## Selecting a crystal with a target minimum direct gap from crystals of three elements

The question addressed here is which of 11 crystals of three elements has a minimum direct gap of 1.62 eV, within 0.07 eV. The minimum direct gap is calculated with revPBE in PySCF 2.15.1 for one candidate at a time. Before these calculations were carried out, the crystal structures had been relaxed with a different method, PBEsol.

For all candidates the mean atomic mass is known in advance, as the following table shows.

```
candidate         structure  mean atomic mass (u)
SrSnO3     cubic perovskite                  50.9
LuAl3N4                P3m1                  39.0
Tl2SnSe3                P-1                 127.4
HfPbO3     cubic perovskite                  86.7
Rb2PtC2               P-3m1                  78.0
GeSiC2                P-4m2                  31.2
Sb3AsS3                 R3m                  76.6
Al5InAs6                 Cm                  58.3
Al2GaAs3               P3m1                  58.1
Bi3AsS3                 R3m                 114.0
AgAuI2                  R3m                 139.7
```

For crystals of three elements, earlier results indicate that a higher mean atomic mass mostly comes with a smaller minimum direct gap. This relation is used to direct the search.

The first candidate is Rb2PtC2, and its minimum direct gap is calculated to be 1.11 eV.

The result is too low, so a candidate with a lower mean atomic mass is needed, and SrSnO3, at 50.9 u, gives 1.89 eV.

A linear estimate from the two latest results gives a mean atomic mass of about 60.3 u for the target, and Al5InAs6, which at 58.3 u comes nearest among the remaining crystals, gives 1.61 eV.

This is accordingly the crystal that the search set out to find.